# Biaxial strain in the (001) plane as a control on the volume per atom of CsMn2P2 (I4/mmm)

Goal: a volume per atom of 20.41 Å³ for CsMn2P2 (I4/mmm), within 0.04 Å³, by choice of biaxial strain in the (001) plane. The runs are done with PBEsol in VASP 6.6.1. The calculations can be set up for the following settings and no others: -1.6, -0.8, 0, +0.8 and +1.6 %.

A first run at -0.8 % returns 20.18 Å³. The value so far is too low. Since stretching a crystal usually gives it more volume, the next run uses +0.8 %. It gives 20.59 Å³.

The last two runs define a line that meets the target near +0.10 %. Running at 0 %, the nearest setting, gives 20.39 Å³. The result lies within the tolerance, and the target of 20.41 Å³ is met after three runs.